## Finding a crystal with a wanted minimum direct gap among crystals that contain lanthanum

Which of the 13 crystals that contain lanthanum reaches a minimum direct gap of 4.21 eV, within 0.09 eV? We answer this by calculating candidates one at a time with PBE in Quantum ESPRESSO. The crystal structures were relaxed beforehand with r2SCAN, a different method from the one used for these values. The following table lists the mean atomic mass of each candidate, known before the search.

| candidate | mean atomic mass (u) |
|---|---|
| La2ScAlO6 (P4/mmm) | 45 |
| NaLaZr2O6 (Fm-3m) | 44 |
| LaScTa2O8 (P2) | 56 |
| NaLaO2 (R-3m) | 48 |
| LaCuS2 (R-3m) | 67 |
| LaAl2Bi5O12 (Cm) | 71 |
| KLaSn2O6 (Fm-3m) | 51 |
| KLaSn2O6 (P4/mmm) | 51 |
| LaNbPb2O6 (Pmm2) | 74 |
| NaLaZr2O6 (Amm2) | 44 |
| LaY5Al2O12 (Cm) | 41 |
| LaHO2 (P2_1/m) | 43 |
| LaCuSe2 (R-3m) | 90 |

Earlier results for crystals that contain lanthanum show that those with a higher mean atomic mass mostly have a smaller minimum direct gap. We use this to guide the choice of candidates.

The search begins with LaAl2Bi5O12, with a minimum direct gap of 2.81 eV. That is too low, so the next candidate should have a lower mean atomic mass. We chose KLaSn2O6 (Fm-3m), whose mean atomic mass is 51 u, and it gives 1.55 eV. Here the rule of thumb fails. KLaSn2O6 (Fm-3m) moves away from the target, so more than the mean atomic mass matters. Since the value is too low, we picked LaY5Al2O12, which has a lower mean atomic mass of 41 u. The result is 4.62 eV. Drawing a straight line through the last two results, we expect the target at a mean atomic mass of roughly 42 u. LaHO2, with 43 u, is the nearest remaining candidate and gives 4.17 eV. This crystal is the one we were looking for, so the search stops here.